Which pressure gives Mg5ZnO6 (P31m) the required lattice parameter c

We search for the pressure that brings the lattice parameter c of Mg5ZnO6 (P31m) to 4.0623 Å within 0.0100 Å, using PBEsol in VASP. We can run calculations only at 0, 5, 10, 15 and 20 GPa.

The search begins at 0 GPa, which gives 5.0915 Å. The current result is too high, and pressure usually shortens the lattice parameters. The search therefore tries 10 GPa next and obtains 4.1316 Å.

The step helps but does not reach the target. The next run, at 15 GPa, gives 4.0973 Å. A straight line through the last two runs reaches the target at about 20.1 GPa. The nearest available setting is 20 GPa, which gives 4.0649 Å. That meets the target of 4.0623 Å within the tolerance, and the search stops.